The task is to find the biaxial strain in the (100) plane at which W2Mo2Se5S3 (Cm) has a density of 7.459 g/cm³, to within 0.020 g/cm³. The answer is sought through r2SCAN+D3(BJ) calculations in VASP. The settings open to calculation are restricted to -1, 0, +1 and +2 %.

At +2 %, the starting point, the result is 7.222 g/cm³. Given that stretching a crystal usually lowers its density, a value that is too low points towards 0 %. The run at that setting gives 7.454 g/cm³. That result lies within the tolerance, and the search is complete.